For LaZnSbS (P4/nmm), the task is to tune the biaxial strain in the (100) plane until the mean nearest-neighbour distance is 2.730 Å to within 0.003 Å. The calculations were done with r2SCAN in the unnamed code. For reference, the setup only allows runs at -4.5, -3, -1.5 and 0 %.

Starting at 0 %, the result is 2.791 Å. As the value is too high and stretching a crystal usually moves its atoms apart, the search shifts to -1.5 %. That run gave 2.770 Å.

The linear estimate from the last two runs is about -4.4 %. I used the nearest available setting, -4.5 %, and got 2.730 Å. That meets the target: -4.5 % gives 2.730 Å, against 2.730 Å, after three runs.